To find the biaxial strain in the (010) plane at which Pt3SnTe8 (P2/m) had a density of 8.742 g/cm³, within 0.030 g/cm³, a series of r2SCAN calculations was run in VASP 6.6.1. Runs could be performed only at -4.5, -3, -1.5 and 0 %.

The first run, at 0 %, gave 8.549 g/cm³. The result up to this point had been too low. As stretching a crystal usually lowers its density, -1.5 % lay on the side that should correct this, and it gave 8.754 g/cm³. This was within the tolerance, and the search ended there.